A target electronic permittivity among crystals that contain rubidium

This exercise looks for an electronic permittivity of 3.20, within 0.06, among 8 crystals that contain rubidium. Candidates are run one after the other with LDA in Quantum ESPRESSO. Structure relaxation was done separately, with PBEsol, before these runs. Earlier calculations give the band gap for every candidate. These values are collected in the following table.

```
candidate    structure  band gap (eV)
CsRbLiInCl6      F-43m          2.712
Rb2SiF6          Fm-3m          7.029
RbNbO3            Amm2          2.136
RbScO2            R-3m          3.204
RbAlO2           Fd-3m          3.244
RbN3            P4/mmm          3.592
RbLaO2            R-3m          3.279
RbH          rock salt          2.487
```

The search is guided by earlier results for crystals that contain rubidium: where the band gap is larger, the electronic permittivity is mostly lower.

First we calculate RbN3: the electronic permittivity is 2.56.

We need a higher value and therefore a smaller band gap. The next candidate, CsRbLiInCl6 (2.712 eV), yields 3.21.

The search ends with this crystal, which meets the target after two runs.